### Searching single layers for a wanted electron affinity

The question is which of 12 single layers reaches an electron affinity of 3.324 eV within 0.080 eV. Each candidate gets its own WC calculation in Quantum ESPRESSO 7.5. The crystal structures were relaxed beforehand with PBEsol, not with the method used here.

For reference, here is the band gap of every candidate from earlier calculations.

```
candidate  band gap (eV)
CdGeI6              0.37
PbBi2Te4            0.99
SnSiO3              3.76
Pt3Se4S2            1.46
YCl3                5.05
ZrSeS               0.56
MnBiSbTe4           0.37
PbTe                0.68
BiCl3               3.35
CdPbBr4             2.96
ScCl3               3.96
ZrHf2S6             1.09
```

I rely on a trend seen in earlier results for single layers: those with a larger band gap mostly have a smaller electron affinity.

The first run, on PbTe, gives 4.268 eV.

The result is too high. Next is CdPbBr4, whose band gap is larger at 2.96 eV, and it gives 3.734 eV.

Going by a straight line through the last two results, the target lies near a band gap of 4.71 eV. The closest remaining candidate is YCl3, at 5.05 eV, which gives 3.285 eV.

So this is the one, found after three runs.